At which pressure does the shear modulus of TaAs (I4_1md) come to 108.4 GPa, within 0.7 GPa? This is answered by PBEsol calculations carried out in VASP 6.6.1. Runs are restricted to 0, 4, 8 and 12 GPa, and no other settings can be used.

The calculation at 0 GPa yields 99.7 GPa. The opening run at the outermost setting gave too low a value. The search was accordingly continued on the only side left, with 4 GPa, for which 104.3 GPa was obtained.

Linear estimation from the last two runs gives about 7.6 GPa. The run is made at 8 GPa, the closest available, with the result 108.7 GPa. The target of 108.4 GPa is thus met within the tolerance, and the search is concluded after three runs.